## Finding a crystal with a wanted mean nearest-neighbour distance among crystals that contain indium

The question is which of 9 crystals that contain indium reaches a mean nearest-neighbour distance of 2.478 Å, with a tolerance of 0.020 Å. PBEsol calculations in GPAW test one candidate at a time. Each candidate comes with a known mean atomic mass:

| candidate | mean atomic mass (u) |
|---|---|
| AlInAs2 (P3m1) | 73 |
| AlGa4InAs6 (P3m1) | 73 |
| AlInTe3 (R-3) | 105 |
| CaInAs (P6_3/mmc) | 77 |
| In2SeS (Pmn2_1) | 85 |
| GaInSb2 (C222) | 107 |
| Al5Ga2InSb2As6 (Pm) | 68 |
| AlIn3N4 (Pm-3m) | 53 |
| In5AuSe8 (F-43m) | 100 |

Earlier results for crystals that contain indium link mean atomic mass and mean nearest-neighbour distance: where the mean atomic mass is higher, the mean nearest-neighbour distance is mostly larger. This rule guides the search.

Calculated first, AlInTe3 gives a mean nearest-neighbour distance of 2.788 Å.

That is too high, so a crystal with a lower mean atomic mass comes next: CaInAs, with 77 u. It gives 3.040 Å.

With CaInAs, the result moves away from the target despite its mean atomic mass. The rule of thumb is only a guide, and the search continues. Since the value is too high, AlIn3N4 follows, with its lower mean atomic mass of 53 u. The result is 2.267 Å.

That lies below the target. Choosing a higher mean atomic mass leads to Al5Ga2InSb2As6, at 68 u, which gives 2.492 Å.

This crystal meets the target within the tolerance, which ends the search.